### Selecting from crystals of four elements by effective hole mass

Which of 8 crystals of four elements reaches an effective hole mass of 0.57 mₑ, within 0.04 mₑ? We answer this with mTASK in VASP, calculating one candidate at a time. All structures use geometries that r2SCAN relaxed beforehand. The table below shows the band gap of each candidate, as found in earlier calculations.

| candidate | structure | band gap (eV) |
|---|---|---|
| CaMg2BiN | P4/mmm | 0.87 |
| CaMg2SbN | P4/mmm | 1.25 |
| B3SbAsP | P3m1 | 0.75 |
| LiHfAlPd | F-43m | 1.36 |
| TiSi2GeO8 | Pm | 2.43 |
| Ba2CdSe2F2 | P-4m2 | 3.54 |
| YScIn2N4 | Cm | 2.03 |
| Al3B2As2P3 | R3m | 1.37 |

Among crystals of four elements, a larger band gap mostly goes with a larger effective hole mass, according to earlier results. The search uses this to pick candidates.

The first candidate is B3SbAsP, with an effective hole mass of 0.20 mₑ. To raise the value, the next candidate is Al3B2As2P3, with a larger band gap of 1.37 eV. It gives 0.36 mₑ. The last two results, joined by a straight line, point to a band gap of about 2.18 eV. Of the candidates left, YScIn2N4 lies closest with 2.03 eV. It gives 0.55 mₑ. With this result inside the tolerance, the search is complete.